To find which of 8 crystals of space group Fm-3m has a transverse speed of sound of 1.4 km/s within 0.1 km/s, I calculated the candidates one by one with GFN1-xTB in tblite 0.8.0.

From earlier calculations, I have the following values of mean nearest-neighbour distance for the candidates.

```
candidate	mean nearest-neighbour distance (Å)
TiRh7	2.72
Pt7Sn	2.87
Ir7Sb	2.72
Ir7W	2.78
TiIr7	2.77
Rh7W	2.73
AlPd7	2.79
Rh7Sn	2.70
```

Among crystals of space group Fm-3m, a larger mean nearest-neighbour distance has mostly gone with a lower transverse speed of sound in earlier results, and I chose candidates accordingly.

The transverse speed of sound of Rh7W, the first candidate, is 2.8 km/s. The value is above the target. Moving to a larger mean nearest-neighbour distance, I calculated AlPd7, whose mean nearest-neighbour distance is 2.79 Å, and found 1.4 km/s. With this result, the crystal meets the target value 1.4 km/s, and no further candidates were needed.